### MgZnO2 (Pmc2_1): reaching a target mean nearest-neighbour distance by varying the strain along [100] under uniaxial stress

For MgZnO2 (Pmc2_1), the task is to find the strain along [100] under uniaxial stress at which the mean nearest-neighbour distance comes to 1.9776 Å, give or take 0.0005 Å. The runs were done with PET-OMat-S+D3(BJ) in UPET 0.3.1. Keep in mind that we can only run the calculations at -2, -1, 0, +1 and +2 %, so the answer has to be one of those settings.

I started at 0 %, which gives 1.9740 Å. The current result is too low, and stretching a crystal usually moves its atoms apart. Putting those two together, the next setting to try was +2 %. It gave 1.9790 Å. If the value changed linearly, the target would be reached near +1.4 %. So the next run is at +1 %, the nearest setting available, giving 1.9765 Å. No setting hits the target. The results for +1 % and +2 %, which are neighbours in the range, bracket 1.9776 Å, but neither is within the tolerance. The closer of the two is +1 %, at 1.9765 Å. A straight line between them reaches 1.9776 Å at about +1.4 %.